Our goal was a density of 6.176 g/cm³, within 0.006 g/cm³, for Sr2InCu3O7 (Pmmm). The question was which strain along [001] under uniaxial stress gave this, and we found out by calculation with PET-MAD-S 1.6 in UPET. We restricted ourselves to -1, 0, +1 and +2 %, because no calculations could be carried out at any other setting.

At 0 %, the first calculation gave 6.216 g/cm³. We were too high at this stage. Since stretching a crystal usually lowers its density, we moved to +2 %, on the side that should correct this. That run gave 6.134 g/cm³. Using a linear estimate from the last two runs, we expected the target at about +1.0 %. The run at +1 %, the nearest available setting, gave 6.176 g/cm³. Since this was close enough to the target of 6.176 g/cm³, no further runs were needed.